At which biaxial strain in the (001) plane does the band gap of Sr2HfSnO6 (I4/m) reach 4.42 eV, within 0.01 eV? Calculations with vdW-DF in SIESTA 5.4.2 answer this. The crystal structures were relaxed beforehand with PBEsol. Calculations can be done for -1.5, -1, -0.5 and 0 % and for no other setting.

A run at 0 % comes first. It gives 4.31 eV. The first run at an extreme setting gave a value that was too low. This leaves settings on one side only. We therefore try −0.5 %. The result is 4.37 eV.

A linear estimate from the last two runs points to about −0.92 %. We run at −1 %, the closest setting available. The result is 4.42 eV. This is close enough to the target of 4.42 eV. The search is complete.